Calculations with PBEsol in VASP are made, candidate by candidate, to find which of 11 crystals that contain lithium reaches a minimum direct gap of 2.4 eV within 0.1 eV.

The table below lists the formation energy of each candidate, taken from earlier calculations.

| candidate | structure | formation energy (eV/atom) |
|---|---|---|
| Li2ScInO4 | P-3m1 | -2.3068 |
| Li2O | rutile | -1.8300 |
| Li3NbO4 | Pnma | -2.4852 |
| LiAlBr4 | Cmmm | -1.3438 |
| LiLaNb2O7 | I-4m2 | -2.9340 |
| LiLa4GaO8 | C2/m | -3.0904 |
| LiAuO | Cmme | -0.9371 |
| LiInO2 | I4_1/amd | -1.8130 |
| LiGaS2 | R-3m | -0.9260 |
| LiBeSb | P4/nmm | -0.2193 |
| LiNbS3 | R3c | -0.9592 |

Earlier results for crystals that contain lithium show that those with a higher formation energy mostly have a smaller minimum direct gap. For crystals that contain lithium, this is used to guide the choice.

1. The first candidate is LiNbS3, with a calculated minimum direct gap of 0.7 eV.
2. A lower formation energy is sought because the last value is too low. The candidate Li3NbO4 (-2.4852 eV/atom) is taken and gives 5.2 eV.
3. From a straight line through the two most recent points, a formation energy of about -1.5357 eV/atom is expected to meet the target. Among those left, LiAlBr4 (-1.3438 eV/atom) is nearest, and its result is 2.4 eV.

This result is close enough to 2.4 eV, and the crystal is taken as the one sought. In total, three runs were made.